The task is to find which of 9 crystals of two elements has an elastic constant C12 of 59 GPa, within 4 GPa. The elastic constant C12 is calculated for one candidate at a time, with PW91 in GPAW 26.7.0. The volume per atom of each candidate is known from earlier calculations. The table lists these values.

| candidate | volume per atom (Å³) |
|---|---|
| ZnS (zinc blende) | 20.1 |
| GaAs (zinc blende) | 23.9 |
| GaN (wurtzite) | 12.1 |
| BiSe (rock salt) | 29.1 |
| ZnTe (zinc blende) | 29.2 |
| BAs (zinc blende) | 13.9 |
| ZnO (zinc blende) | 12.2 |
| ZnSe (zinc blende) | 23.4 |
| NaF (rock salt) | 12.8 |

Among crystals of two elements, a larger volume per atom mostly goes with a lower elastic constant C12. The search uses this to pick candidates.

The search starts with ZnSe. The result is 46 GPa.

The target is higher than this. A smaller volume per atom is needed. ZnS, with 20.1 Å³, yields 57 GPa.

The target of 59 GPa is reached within the tolerance. This crystal is the answer, found after two runs.